We want the Young's modulus of LiCl (rock salt) at 83.26 GPa, within 5.00 GPa, and need the share of Cl replaced by H that gets us there. Method: PBEsol, program: Quantum ESPRESSO. The available settings are limited to 0, 25, 75 and 100 %, and the answer must be sought among these.

Run 1 at 0 % gives 58.06 GPa.

First run was at the edge of the available settings, and the value fell short. That leaves only settings on one side to try. Running 25 % next: 60.17 GPa.

Good direction, too small a step. Going further to 75 % gives 70.24 GPa.

That moved toward the target but fell short, so a run further on at 100 % gives 95.43 GPa.

No setting hits the target. 75 % and 100 % are neighbours and their results bracket 83.26 GPa, yet both miss the tolerance. Best of the two is 100 % with 95.43 GPa. Interpolating linearly, the target would be reached at about 88 %.

Here are all the runs from above, in the order they were made:

| share replaced (%) | Young's modulus (GPa) |
|---|---|
| 0 | 58.06 |
| 25 | 60.17 |
| 75 | 70.24 |
| 100 | 95.43 |